Selection among crystals of three elements by minimum direct gap

The search covers 9 crystals of three elements. Target: a minimum direct gap of 1.736 eV, tolerance 0.100 eV. Each candidate is calculated separately with PBE+D3 in ABINIT. Structural relaxation was done separately, with PBE, prior to these calculations.

The mean atomic mass of each candidate is already known and is listed below.

| candidate | structure | mean atomic mass (u) |
|---|---|---|
| AlGa3O6 | Cm | 33 |
| CdHgS2 | Pmn2_1 | 94 |
| CsP4F13 | I-4 | 28 |
| Ga3InP4 | P3m1 | 56 |
| Ga2CS | P3m1 | 46 |
| ZnAl2O4 | spinel | 26 |
| Ga3InN4 | P3m1 | 48 |
| MgCdTe2 | P3m1 | 98 |
| NaBeAs | half-Heusler | 36 |

For crystals of three elements, earlier results show that those with a higher mean atomic mass mostly have a smaller minimum direct gap. The next candidate is chosen on this basis. Starting with Ga2CS, the calculated minimum direct gap is 0.998 eV. The result is below the target, so the next candidate has a lower mean atomic mass: AlGa3O6, at 33 u. It gives 2.578 eV. Joining the last two results by a straight line gives a mean atomic mass of roughly 40 u for the target. The closest candidate left is NaBeAs, with 36 u. It gives 1.702 eV. This crystal is the one sought. The search is complete.